At which strain along [0001] under uniaxial stress does CdHgTeSe (R3m) reach a uniaxial stress of −0.57 GPa, to within 0.06 GPa? This is settled by LDA calculations run in CP2K. Runs can be done at -1, -0.5, +0.5 and +1 % only.

The search starts at +0.5 %, which gives 0.29 GPa.

Result too high at this point. It is known that more stretching needs more tensile stress. Following that, −1 % was tried and gave −0.58 GPa. Close enough to −0.57 GPa. Done after two runs.